# Finding the pressure that gives FeCo (CsCl type) the wanted maximum zone-centre phonon frequency without LO shift

To find out at which pressure the maximum zone-centre phonon frequency without LO shift of FeCo (CsCl type) equals 297.3 cm⁻¹ within 0.7 cm⁻¹, a series of EAM runs was made in LAMMPS 22 Jul 2025. Keep in mind that results exist only at 0, 1.5, 3 and 4.5 GPa.

Starting at 4.5 GPa, we get 301.9 cm⁻¹. An extreme setting was tried first. The value there is too high. Only one direction is left open. Setting 1.5 GPa is run next. It yields 293.1 cm⁻¹. From the last two runs, a linear estimate gives roughly 2.9 GPa. The next run is at 3 GPa, the nearest available, and gives 297.6 cm⁻¹. That result is within the tolerance, which ends the search.